At which strain along [1-100] under uniaxial stress does the density of Ga3InSe2S2 (P3m1) reach 4.64 g/cm³, within 0.01 g/cm³? We answer this with calculations using PBE+D3(BJ) in the unnamed code. Runs are available at -3, -1.5, 0, +1.5 and +3 % and at no other settings.

The first run, at +3 %, gives 4.61 g/cm³. A value that is too low can be corrected with some basic physics: stretching a crystal usually lowers its density. So we move to 0 %. This gives 4.68 g/cm³. From a linear estimate through the last two runs we get about +1.7 %, so we run at the nearest available setting, +1.5 %. It gives 4.64 g/cm³. This lies within the tolerance, so we are done.

The table below lists every run described above, in the order in which it was made.

| strain (%) | density (g/cm³) |
|---|---|
| 3 | 4.61 |
| 0 | 4.68 |
| 1.5 | 4.64 |